Calculations with PBEsol in SIESTA determine the share of Sn replaced by Ga at which the lattice parameter a of BaSn5 (P6/mmm) comes to 5.3188 Å, within 0.0200 Å. The choice of setting is restricted to 0, 20, 60, 80 and 100 %.

The first run, at 100 %, gives 4.5767 Å. With the first run at an extreme setting giving too low a value, the search can continue on one side only. It continues with 60 %, which gives 4.9547 Å. A linear estimate from the last two runs puts the target near 21 %. The closest setting available is 20 %, which gives 5.2692 Å. Right direction, too short a step. The next run, further on at 0 %, gives 5.3891 Å. No setting meets the tolerance. The target 5.3188 Å lies between the results for 0 % and 20 %, but neither is close enough. The nearest is 20 %, with 5.2692 Å. Linear interpolation reaches the target at about 12 %.